The aim here is to find the biaxial strain in the (0001) plane for which RbVCl3 (P6_3/mmc) has a volume per atom of 26.67 Å³, within 0.05 Å³, using MACE-MPA-0 calculations in MACE. Runs are limited to 0, +0.75, +1.5 and +2.25 %, and no intermediate settings are available.

Starting at +1.5 %, we obtain 27.34 Å³. Physically, stretching a crystal usually gives it more volume. As the value so far is too high, the next run was made with 0 %, which yields 26.66 Å³. This agrees with the target of 26.67 Å³ within the tolerance, and the search ends after two runs.